## Selecting from crystals that contain germanium by band gap

Using VASP with HSE06, we go through 13 crystals that contain germanium, one at a time, to find a band gap of 3.07 eV within 0.10 eV. The geometries used here come from an earlier relaxation with r2SCAN. For every candidate, the mean atomic mass is already known and listed here.

| candidate | structure | mean atomic mass (u) |
|---|---|---|
| TaSi3Ge4 | P-43m | 69.5 |
| Si5Ge7 | Cm | 54.1 |
| Ge3C | P-4m2 | 57.5 |
| HfSi3Ge2N8 | Cc | 37.1 |
| HfNiGe | half-Heusler | 103.3 |
| GeSb2Se4 | I-4m2 | 90.3 |
| Mg2Ge2As3P | C2 | 56.2 |
| SrGe2 | CdI2 type | 77.6 |
| SiGe | P6_3mc | 50.4 |
| HfSi2GeO8 | Pmmm | 36.3 |
| ZrSiGe4Sn2 | Pm | 80.9 |
| HfSi2GeO8 | Pm | 36.3 |
| MgGeAs2 | I-42d | 61.7 |

We let earlier results for crystals that contain germanium guide the choice. In those, the ones with a higher mean atomic mass mostly have a smaller band gap.

First up is ZrSiGe4Sn2. Its band gap is 0.39 eV. That is too low, so the next candidate should have a lower mean atomic mass: HfSi3Ge2N8, with 37.1 u. It gives 4.53 eV. A straight line through the last two results puts the target at a mean atomic mass of about 52.5 u. Of the crystals left, Si5Ge7 comes nearest, at 54.1 u, and gives 1.01 eV. Linear estimate from the last two results: a mean atomic mass of about 44.2 u. The nearest remaining candidate is SiGe, with 50.4 u, and it gives 1.10 eV. After four runs, the search ends without a match. Judging by the results so far and the rule that guided the search, the crystal we want should have a mean atomic mass between 37.1 u and 50.4 u, but none of the untried candidates falls in that range. The closest result came from HfSi3Ge2N8, at 4.53 eV.